## Pressure as a control on the volume per atom of VCuBr2F (P2/m)

The task is to find the pressure at which the volume per atom of VCuBr2F (P2/m) reaches 19.2 Å³, within 0.2 Å³, using r2SCAN calculations in VASP. Runs are possible at 0, 2.5, 5 and 10 GPa only, so the answer has to be one of these settings.

With the setting at 0 GPa, the first result is 20.5 Å³.

It is known that pressure lowers the volume per atom. With the current value too high, this points to 2.5 GPa, and the result there is 19.5 Å³.

That step was in the right direction yet too small. Going further, to 5 GPa, gives 18.7 Å³.

No available setting reaches the target of 19.2 Å³ within the tolerance. It lies between the results for the neighbouring settings 2.5 GPa and 5 GPa, but neither comes close enough. The closest is 2.5 GPa, with 19.5 Å³, and a straight line between the two results reaches 19.2 Å³ at about 3.4 GPa.